At which biaxial strain in the (11-20) plane does the density of Ru (hcp) come to 12.811 g/cm³, within 0.030 g/cm³? We determine this with LDA in Quantum ESPRESSO. Calculations are possible at -3.6, -2.4, -1.2 and 0 % and at no intermediate or further settings.

At -2.4 %, the first run yields 13.238 g/cm³. The value so far is too high. Since stretching a crystal usually lowers its density, the next run moves to -1.2 %, which gives 13.038 g/cm³. A linear estimate from the last two runs places the target near +0.2 %. We run at 0 %, the closest setting available, and obtain 12.828 g/cm³. This lies within the tolerance of the target, so the search ends.

The following table gathers all runs from this section in the order of their execution.

```
strain (%),density (g/cm³)
-2.4,13.238
-1.2,13.038
0,12.828
```